An estimated Vickers hardness of 4.02 GPa, with a tolerance of 0.20 GPa, is to be found among 14 crystals of space group Imm2 that contain phosphorus. Each candidate is calculated separately with PET-OMAD-S in UPET.

Earlier calculations provide bulk modulus for all candidates, as summarised below.

```
candidate    bulk modulus (GPa)
Al3AsPN                  100.30
Al3SbAsP                  65.36
In3SbAsP                  52.10
In3As2P                   56.25
Al2BAsP2                  94.43
Ga3SbAsP                  63.01
Al2In3Sb3P2               54.05
In3Sb2P                   47.06
In3AsP2                   61.03
Ga2InP3                   73.25
Al2BAs2P                  87.78
B3SbAsP                  130.99
Ga3Sb2P                   56.40
Ga3AsP2                   72.48
```

The choice was guided by a trend seen in earlier results for crystals of space group Imm2 that contain phosphorus: a higher bulk modulus mostly comes with a higher estimated Vickers hardness.

In3AsP2 was calculated first and gives 4.44 GPa.

As the result is above the target, Ga3Sb2P was chosen next for its lower bulk modulus (56.40 GPa). This gives 4.86 GPa.

The rule of thumb fails for Ga3Sb2P, whose result is further from the target. This shows that bulk modulus is not the whole story, and the search continues. As the result is above the target, In3SbAsP was chosen next for its lower bulk modulus (52.10 GPa). This gives 3.42 GPa.

The value is too low. A candidate with a higher bulk modulus, In3As2P at 56.25 GPa, was calculated next and yields 4.09 GPa.

The result lies within tolerance, so this is the crystal being searched for.